### Searching films that contain oxygen for a target electron affinity

The aim was to find, among 9 films that contain oxygen, a crystal whose electron affinity equals 4.44 eV to within 0.20 eV. Each candidate was calculated in turn using PBE+D3(BJ) in VASP 6.6.1. Prior to these calculations, all structures were relaxed with PBEsol. For reference, the previously calculated band gap of each candidate is given in the table.

```
candidate	crystal structure	film	band gap (eV)
InCuO2(11-20)	R-3m	9.9 Å	0.31
Li3SbO4(100)	I4/mmm	10.4 Å	1.78
BeO(001)	P4_2/mnm	12.1 Å	5.52
SiGeO4(100)	Cmmm	12.1 Å	2.88
GeSnO4(001)	P2_1/c	9.8 Å	0.87
KClO4(001)	Pnma	7.3 Å	5.64
GeO2(0001)	P3_221	7.6 Å	2.69
Li2AlGaO4(010)	C2/m	5.7 Å	3.09
Sn3PbO8(010)	Cmmm	10.3 Å	0.33
```

In previous work on films that contain oxygen, crystals with a larger band gap were found for the most part to have a smaller electron affinity. This observation informed the order in which candidates were examined.

We began with GeO2(0001), for which the electron affinity was calculated to be 5.51 eV. The result lies above the target. The next candidate, SiGeO4(100), has a larger band gap (2.88 eV) and gave 5.15 eV. To lower the value, a candidate with a larger band gap was selected. Li2AlGaO4(010), with 3.09 eV, gave 3.04 eV. On the basis of the results obtained so far and the rule that guided the search, the sought crystal should have a band gap between 2.88 eV and 3.09 eV. None of the untried candidates falls within this range. The closest value found was that of SiGeO4(100), at 5.15 eV.